**Which strain along [001] under uniaxial stress gives SiCO4 (C222_1) the wanted volume per atom**

Target: a volume per atom of 10.44 Å³ ± 0.01 Å³ for SiCO4 (C222_1), by adjusting the strain along [001] under uniaxial stress. Calculations: MACE-MPA-0, MACE 0.3.16. The calculations can be run at -3.6, -2.4, -1.2 and 0 % and at no other settings.

A first run at 0 % yields 10.62 Å³. So far the result is too high. It is known that stretching a crystal usually gives it more volume, so −1.2 % is the next setting to try. It gives 10.53 Å³.

The last two runs, joined by a straight line, point to about −2.4 %. The closest setting we can use is −2.4 %, giving 10.44 Å³. This is within the tolerance, so the search ends.